The aim is to find which of 15 crystals of space group R32 has a band gap of 8.95 eV, within 0.30 eV. The band gap is calculated for one candidate at a time, with G0W0@PBE in VASP. Before these calculations, all structures were relaxed with PBE.

The candidates and their known mean atomic masses are listed below.

| candidate | mean atomic mass (u) |
|---|---|
| LaScAl2O6 | 33.38 |
| MgGeO3 | 28.99 |
| ScGaO3 | 32.54 |
| ZnSnO3 | 46.42 |
| AlIn2BO6 | 36.34 |
| AlInO3 | 37.96 |
| RbBe2BO3F2 | 22.26 |
| YScO3 | 36.37 |
| NaBe2BO3F2 | 15.31 |
| ZnSiO3 | 28.29 |
| SrSc2PbO6 | 48.07 |
| MgSiO3 | 20.08 |
| YAlO3 | 32.78 |
| YTlO3 | 68.26 |
| GaInO3 | 46.51 |

The choice of candidates rests on earlier results for crystals of space group R32. In these, the band gap is mostly smaller where the mean atomic mass is higher. AlInO3 is calculated first. The result is 3.94 eV. Being below the target, this calls for a candidate with a lower mean atomic mass. NaBe2BO3F2, at 15.31 u, gives 8.78 eV. This value is within the tolerance. The search thus ends after two runs with this crystal.